The aim was a lattice parameter a of 5.7250 Å for GaAs (zinc blende), within 0.0020 Å, by adjusting the share of Ga replaced by Ge. All runs were PBEsol calculations in GPAW. The calculations can only be run at 0, 3.7, 6.25 and 12.5 %.

To begin with I did a run at 3.7 % and got 5.7044 Å. Since the result is below the target and one run says nothing about the direction, I ran a second calculation at 12.5 %, which came to 5.7244 Å. That falls within the tolerance, so no further runs were needed.